This section searches for the biaxial strain in the (0001) plane at which Ge3SnBr8 (P-6m2) has a volume per atom of 31.9 Å³, within 0.1 Å³. The runs use rev-vdW-DF2 in Quantum ESPRESSO 7.5. No values are stored for settings other than -4.5, -3, -1.5 and 0 %.

At 0 %, the starting run gives 32.8 Å³. The value so far is too high. Since stretching a crystal usually gives it more volume, the next run uses -3 %, which gives 31.1 Å³. A straight line through the last two runs reaches the target at about -1.6 %. The nearest available setting is -1.5 %, which gives 31.9 Å³. That result is close enough to 31.9 Å³, and the search stops after three runs.